Looking for the biaxial strain in the (001) plane that gives ScBN2 (C2/m) a volume per atom of 9.428 Å³ (within 0.010 Å³). Using SevenNet-l3i5 in SevenNet. We can compute at -2.4, -1.2, 0, +1.2 and +2.4 % and at no other settings.

First calculation at +2.4 % gives 9.715 Å³. 0 % is next, because stretching a crystal usually gives it more volume and the value so far is too high. It gives 9.577 Å³. A line through the last two points hits the target near -2.6 %. Closest option is -2.4 %. Got 9.433 Å³. Target met. -2.4 % gives 9.433 Å³. Total: three runs.

All runs so far, in the order they were made:

| strain (%) | volume per atom (Å³) |
|---|---|
| 2.4 | 9.715 |
| 0 | 9.577 |
| -2.4 | 9.433 |